# Which shear strain between [110] and [001] brings InP (zinc blende) to the wanted minimum direct gap

To find the shear strain between [110] and [001] at which the minimum direct gap of InP (zinc blende) comes to 2.439 eV (within 0.007 eV), I did a series of PBE0-1/3 calculations with VASP. Before these calculations, I relaxed the structures with r2SCAN. The setup allows runs at 0, +1.2, +2.4 and +3.6 %, but not at any other setting.

Starting at 0 %, the calculation gave 2.528 eV. After the first result came back too high at an end of the range, the search could only go one way. +1.2 % was next in line and returned 2.486 eV. The last two runs, joined by a straight line, point to roughly +2.5 %. I used +2.4 %, the closest available, and it gave 2.440 eV. With that, the target of 2.439 eV is met within the tolerance, and the search is done.